# Search for a wanted bulk modulus among crystals that contain tantalum

The goal is a bulk modulus of 178.1 GPa, within 6.0 GPa, and the candidates are 14 crystals that contain tantalum. Calculations with PET-OMat-S in UPET are done for one candidate at a time. Earlier calculations give the mean nearest-neighbour distance of each candidate, as listed below.

```json
[
  {"candidate": "TiTaIrMo (F-43m)", "mean nearest-neighbour distance (Å)": 2.7433},
  {"candidate": "TaNb5CN2 (Cm)", "mean nearest-neighbour distance (Å)": 2.1761},
  {"candidate": "GdTaP2Cl2 (R-3m)", "mean nearest-neighbour distance (Å)": 2.5967},
  {"candidate": "Ti2TaNbB8 (Pmmm)", "mean nearest-neighbour distance (Å)": 1.9855},
  {"candidate": "TaAsP (C2/m)", "mean nearest-neighbour distance (Å)": 2.5684},
  {"candidate": "TaNbAl2O8 (Cm)", "mean nearest-neighbour distance (Å)": 1.8803},
  {"candidate": "ScTaRu2Si2 (Pmn2_1)", "mean nearest-neighbour distance (Å)": 2.5319},
  {"candidate": "TaNbCr2C2 (P3m1)", "mean nearest-neighbour distance (Å)": 2.0547},
  {"candidate": "ScTaMn4 (P-6m2)", "mean nearest-neighbour distance (Å)": 2.5250},
  {"candidate": "TaNbBi2 (Imm2)", "mean nearest-neighbour distance (Å)": 2.8849},
  {"candidate": "Ta2V2Si7Ge (Imm2)", "mean nearest-neighbour distance (Å)": 2.6424},
  {"candidate": "Ta3Nb (Fm-3m)", "mean nearest-neighbour distance (Å)": 2.8740},
  {"candidate": "TaW4N5 (P-6m2)", "mean nearest-neighbour distance (Å)": 2.2056},
  {"candidate": "Ta2NbSi3Ge3 (C2)", "mean nearest-neighbour distance (Å)": 2.6220}
]
```

For crystals that contain tantalum, earlier results indicate that the bulk modulus is mostly lower where the mean nearest-neighbour distance is larger. The choice of candidates follows this trend. First, TaW4N5 is calculated, giving 353.2 GPa. That is too high. A candidate with a larger mean nearest-neighbour distance is needed, so Ta3Nb (2.8740 Å) comes next and gives 180.1 GPa. With this result, the search for a crystal near 178.1 GPa is complete.